It is to be determined at which biaxial strain in its plane the maximum zone-centre phonon frequency without LO shift of Zr3Hf2S10 (single layer) reaches 360.78 cm⁻¹, within 1.00 cm⁻¹. This is answered by calculations with r2SCAN in the unnamed plane-wave code. Runs are possible at the following settings only: -2.4, -1.2, 0, +1.2 and +2.4 %.

The search is started at 0 %, where 342.78 cm⁻¹ is found. The result is too low, and one run does not show which way the setting should be changed. A second run is therefore made at +1.2 %, giving 335.38 cm⁻¹.

A linear estimate places the target at about -2.9 %. Since -2.4 % is the nearest setting available, the next run is made there, with a result of 360.32 cm⁻¹. The target is met at -2.4 %, where the value is 360.32 cm⁻¹. The search required three runs.